A minimum direct gap to order: picking from crystals that contain sulfur

One by one, 13 crystals that contain sulfur can be calculated with WC in ABINIT. The question is which of them has a minimum direct gap of 3.133 eV, within 0.090 eV.

The following table lists the volume per atom of the candidates, known from earlier calculations.

<table>
<tr><th>candidate</th><th>structure</th><th>volume per atom (Å³)</th></tr>
<tr><td>CdZnS2</td><td>P3m1</td><td>21.89</td></tr>
<tr><td>KLiS</td><td>P4/nmm</td><td>21.18</td></tr>
<tr><td>RbScS2</td><td>R-3m</td><td>23.53</td></tr>
<tr><td>LiScS2</td><td>R-3m</td><td>17.34</td></tr>
<tr><td>PbS</td><td>rock salt</td><td>25.76</td></tr>
<tr><td>ZrS2</td><td>P4_2/nmc</td><td>20.07</td></tr>
<tr><td>ZnS</td><td>P6_3mc</td><td>19.20</td></tr>
<tr><td>Ag2S</td><td>Pn-3m</td><td>25.40</td></tr>
<tr><td>CdZnS2</td><td>P-4m2</td><td>21.84</td></tr>
<tr><td>AlAgS2</td><td>P3m1</td><td>17.97</td></tr>
<tr><td>CdZnS2</td><td>R3m</td><td>21.89</td></tr>
<tr><td>MgS</td><td>rock salt</td><td>17.49</td></tr>
<tr><td>ZnS</td><td>zinc blende</td><td>19.20</td></tr>
</table>

Within crystals that contain sulfur, earlier results link a larger volume per atom to a smaller minimum direct gap in most cases. That link steers the choice.

We begin with Ag2S. Its minimum direct gap comes out as 1.612 eV. The result lies below the target. We move to a crystal with a smaller volume per atom, KLiS (21.18 Å³), and get 3.159 eV. The value lies within the tolerance, which makes this crystal the answer to the search.